The question to be answered is which of 11 films that contain indium has a surface energy of 0.31 J/m², within 0.04 J/m². The surface energy is calculated for one candidate at a time with PBEsol in the unnamed code. The mean nearest-neighbour distance of each candidate is known from earlier calculations and is listed in the table below.

| candidate | crystal structure | film | mean nearest-neighbour distance (Å) |
|---|---|---|---|
| Al2GaIn3N6(010) | Cm | 10.0 Å | 1.926 |
| GaInSb2(11-20) | P3m1 | 11.1 Å | 2.682 |
| In3Ru(100) | P4_2/mnm | 7.0 Å | 2.653 |
| LaInCu2(110) | Heusler | 9.6 Å | 2.772 |
| AlIn2P3(11-20) | P3m1 | 4.1 Å | 2.394 |
| AlGaInP3(110) | C222_1 | 10.6 Å | 2.369 |
| GaInN2(11-20) | R-3m | 6.3 Å | 2.011 |
| GaInTe2(11-20) | R-3m | 8.5 Å | 2.794 |
| Al2In2P3N(11-20) | P3m1 | 7.7 Å | 2.251 |
| EuIn2Bi2(10-10) | P-3m1 | 13.9 Å | 3.071 |
| AlGaIn3Sb5(11-20) | R3m | 9.0 Å | 2.729 |

The selection is guided by earlier results for films that contain indium, in which a larger mean nearest-neighbour distance mostly accompanies a lower surface energy. A first calculation is made for Al2GaIn3N6(010), giving 1.58 J/m². Since the result exceeds the target, the next candidate should have a larger mean nearest-neighbour distance. GaInTe2(11-20) is chosen (2.794 Å), and 0.30 J/m² is obtained. This crystal is therefore the one sought, and the search is ended.